**Determination of the share of Rb replaced by Cs that sets the band gap of Rb4CuIrC4 (P-3m1)**

Calculations with PBEsol in VASP 6.6.1 determine which share of Rb replaced by Cs brings the band gap of Rb4CuIrC4 (P-3m1) to 0.678 eV, within 0.010 eV. For this search, runs are limited to 0, 25, 50, 75 and 100 %.

Starting point: 25 %, with a result of 0.750 eV.

This is above the target. One run does not show which direction lowers the value, so a second run is made at 50 %. It gives 0.829 eV.

By a linear estimate through the last two points, the target lies at about 2 %. The next run uses 0 % and yields 0.675 eV.

With this result inside the tolerance of the target, the search is complete.